## Search over biaxial strain in the (0001) plane for a specified mean nearest-neighbour distance of ZnS (wurtzite)

This memo sets out a search for the biaxial strain in the (0001) plane giving ZnS (wurtzite) a mean nearest-neighbour distance of 2.343 Å within 0.001 Å, using PET-OMat-S+D3(BJ) calculations in UPET 0.3.1. Only the settings 0, +1, +2 and +3 % are available for calculation.

The initial run was made at 0 % and gave 2.330 Å.

With the current result too low, the search moves to +1 %, because stretching a crystal usually moves its atoms apart. The new value is 2.336 Å.

A straight line through the last two runs suggests +2.2 %. The nearest setting that can be used is +2 %, giving 2.340 Å.

On a linear estimate the target lies at roughly +2.8 %, so the next run was at +3 %. It gives 2.343 Å.

That lies within tolerance, and no further runs are needed.